Which strain along [001] under uniaxial stress gives Pb5Te3SeS (I4mm) a density of 7.779 g/cm³, within 0.010 g/cm³? Runs with PET-MAD-S 1.6 in UPET settle it. The available settings are -1.6, -0.8, 0, +0.8 and +1.6 %, and no others can be run.

A run at -1.6 % yields 7.933 g/cm³.

The value so far is too high. Since stretching a crystal usually lowers its density, the next setting is 0 %. It gives 7.822 g/cm³.

A straight line through the two latest runs points to about +0.62 %. The run at +0.8 %, closest to it, gives 7.773 g/cm³.

The result lies within the tolerance, so no further run is needed.